**The biaxial strain in the plane normal to [111] that gives Li2S (antifluorite) a chosen pressure**

The task is to find a biaxial strain in the plane normal to [111] for Li2S (antifluorite). At that biaxial strain in the plane normal to [111], the pressure should be 1.1 GPa, within 0.1 GPa. Calculations with PBE in the unnamed code answer this. The settings at which a calculation may be performed are restricted to -2.5, -2.08, -1.67, -1.25, -0.83, -0.42, +0.42, +0.83, +1.67 and +2.08 %.

Start at +1.67 %. The result is −1.0 GPa. So far the result was too low. It is known that stretching a crystal lowers the pressure in it. That pointed to +0.42 % as the next setting. The run gave −0.3 GPa. A straight line through the last two runs reaches the target at about −2.08 %. The nearest available setting is −2.08 %. It gives 1.4 GPa. A linear estimate puts the target near −1.64 %. The nearest setting available is −1.67 %. There the result is 1.1 GPa. This result is within the tolerance. In total the search used four runs.